## Selecting among crystals of space group Pmmm that contain silicon a crystal with a prescribed volume per atom

Among 12 crystals of space group Pmmm that contain silicon, one is sought whose volume per atom equals 16.5 Å³ within 0.2 Å³. The candidates are calculated one after the other with PBEsol in VASP 6.6.1.

The candidates are listed below together with their known mean atomic mass.

| candidate | mean atomic mass (u) |
|---|---|
| ZrTi2VSi2Ge2 | 54.9 |
| HfTi2VSi4 | 54.7 |
| ZrCo7Si8 | 45.5 |
| Ti2SiSnO8 | 30.9 |
| Hf7VSi8 | 95.3 |
| HfTi2NbSi4 | 59.9 |
| HfVSi2 | 71.4 |
| HfTiSi2O8 | 34.2 |
| Ti3WSi4 | 55.0 |
| TiCo2RuSi8 | 41.0 |
| SiGe3O8 | 31.2 |
| HfTi2TaSi4 | 70.9 |

Earlier results for crystals of space group Pmmm that contain silicon show that those with a higher mean atomic mass mostly have a larger volume per atom. This guides the choice of candidates.

Starting with ZrCo7Si8, the calculated volume per atom is 11.4 Å³. The result lies below the target. The next choice is therefore Hf7VSi8, whose mean atomic mass of 95.3 u is higher. Its result is 16.5 Å³. This crystal is therefore the one sought, and the search ends.